From 10 crystals that contain nitrogen, a crystal is to be identified whose band gap is 2.04 eV, within 0.10 eV. The band gap is obtained one candidate at a time from optB88-vdW calculations in SIESTA. The geometries used here come from a relaxation carried out beforehand with rev-vdW-DF2.

Already known for all candidates is the mean atomic mass, listed in the table below.

```
candidate,structure,mean atomic mass (u)
Al2PN,P-6m2,25
Ga3B3P2N4,P3m1,30
Ga7InN8,Cmm2,45
YGa2BN4,P3m1,37
BN,P6_3/mmc,12
Ga2PN,P-6m2,46
Ga3B3Sb2N4,P3m1,45
ScB2N3,P6_3/mmc,18
Al3B5N8,C2,15
In2PN,P-6m2,69
```

The choice is guided by earlier results for crystals that contain nitrogen: where the mean atomic mass is higher, the band gap mostly takes a smaller value.

1. The search begins with In2PN. Its band gap is calculated to be 0.00 eV.
2. As the value falls short of the target, the next candidate should have a lower mean atomic mass. This is Ga3B3Sb2N4, at 45 u, which gives 0.00 eV.
3. The value is too low. Taking ScB2N3 next, whose mean atomic mass is 18 u and thus lower, gives 0.00 eV.
4. Since the value is too low, a candidate with a lower mean atomic mass is chosen, namely BN (12 u). The calculation gives 3.49 eV.
5. A straight line through the last two results puts the target at a mean atomic mass of about 14 u. Of the crystals left, Al3B5N8 comes nearest, with 15 u. It gives 3.00 eV.

The search therefore ends without a match. On the evidence of the results so far and the rule that guided the search, the wanted crystal should have a mean atomic mass between 15 u and 18 u, yet none of the untried candidates falls within that interval. The closest value obtained was that of Al3B5N8, at 3.00 eV.